For TiO2 (rutile), we looked for the shear strain between [001] and [100] at which the effective hole mass was 2.936 mₑ, give or take 0.007 mₑ. We ran PBEsol in Quantum ESPRESSO 7.5 at one setting after another. We restricted ourselves to 0, +1.5, +3 and +4.5 %, because no calculations could be carried out at any other setting.

The first run, at 0 %, gave 2.914 mₑ.

We had started at one end of the range, and the result there was already too low. Because no setting lay further out on that side, the search could only continue in the other direction. The next run used +3 % and returned 3.043 mₑ.

Between 0 % and +3 % the value had crossed the target. A run at +1.5 %, between the two, gave 2.949 mₑ.

The results for 0 % and +1.5 % lay on either side of the target of 2.936 mₑ, but each was outside the tolerance. Because 0 % and +1.5 % were adjacent settings, the search stopped here. The nearest result came from +1.5 %, at 2.949 mₑ. Interpolating linearly, we found that the target would be met at about +0.9 %.